Which of 11 crystals of two elements has a volume per atom of 22.7 Å³, within 0.7 Å³? Candidates are calculated one at a time with LDA in CP2K.

The mean atomic mass is available for all candidates beforehand:

| candidate | mean atomic mass (u) |
|---|---|
| V3S2 (R32) | 43 |
| Sb2O3 (P4_2/mcm) | 58 |
| BiI (rock salt) | 168 |
| MoS2 (P6_3/mmc) | 53 |
| LaN (rock salt) | 76 |
| Si3Ge5 (P3m1) | 56 |
| Al2O3 (R-3) | 20 |
| BP (wurtzite) | 21 |
| ZrTe2 (Cmce) | 115 |
| GaGe (zinc blende) | 71 |
| Al3Cu (Cu3Au type) | 36 |

The choice is guided by earlier results for crystals of two elements: a higher mean atomic mass there mostly comes with a larger volume per atom.

Run 1: V3S2, giving 13.6 Å³. Since the value is too low, the next candidate is GaGe, whose mean atomic mass is higher (71 u). Result: 22.4 Å³. This crystal is the one sought, and the search ends.